# Selection of crystals that contain niobium by density

Calculations with r2SCAN in the unnamed plane-wave code are made, one candidate after another, to find which of 9 crystals that contain niobium reaches a density of 6.54 g/cm³ within 0.20 g/cm³. The candidates, together with their known mean atomic mass, are as follows:

\begin{tabular}{lrr}
\hline
candidate & structure & mean atomic mass (u) \\
\hline
TaNbMo2 & Heusler & 116.44 \\
LiZrNbAu & Pmm2 & 97.01 \\
HfTaNb2N4 & P4mm & 75.16 \\
TaNbC2 & P4/mmm & 74.47 \\
Ta2NbVO10 & Pmm2 & 47.55 \\
Nb2GeC & P6\_3/mmc & 67.61 \\
Ba2NbAlO6 & P4/mmm & 49.05 \\
ZrNbB4 & P6/mmm & 37.90 \\
TiNb2N3 & Cmcm & 45.95 \\
\hline
\end{tabular}

Among crystals that contain niobium, a higher mean atomic mass has generally gone together with a higher density in earlier results, and the search makes use of this. For LiZrNbAu, the first candidate, the calculation yields 9.06 g/cm³. A lower mean atomic mass is called for, as the last value was too high. For Nb2GeC, with a mean atomic mass of 67.61 u, the calculation gives 7.82 g/cm³. Being too high, this result points to a crystal with a lower mean atomic mass. The choice falls on Ta2NbVO10 (47.55 u), which yields 6.56 g/cm³. This crystal therefore meets the requirement, and the search ends.